### Dependence of the density of SnGeSiC (Pmm2) on pressure

This section determines, by rev-vdW-DF2 calculations in CP2K, the pressure that brings the density of SnGeSiC (Pmm2) to 5.35 g/cm³ within 0.04 g/cm³. The set of permitted settings is restricted to 0, 4, 8, 12 and 16 GPa.

Run 1: at 8 GPa, result 5.56 g/cm³. It is known that pressure raises the density. With the present value too high, the next run uses 0 GPa and gives 5.12 g/cm³. A straight line through the last two runs reaches the target at about 4.2 GPa. The nearest available setting is 4 GPa, which gives 5.36 g/cm³. The deviation from 5.35 g/cm³ is within the tolerance. The search is complete after three runs.

The table gives every run in order of execution.

```
pressure (GPa)  density (g/cm³)
8                          5.56
0                          5.12
4                          5.36
```